The question is at which biaxial strain in the (0001) plane the mean nearest-neighbour distance of Ta2W2Te3Se5 (P3m1) reaches 2.639 Å, within 0.002 Å. I answered it with rev-vdW-DF2 calculations in VASP. I can only run it at 0, +1.5, +3 and +4.5 %.

The first run, at +3 %, gives 2.649 Å. Right now the value is too high. Since stretching a crystal usually moves its atoms apart, I moved to +1.5 %. The value there is 2.638 Å. That result meets the target within the tolerance. No further runs are needed.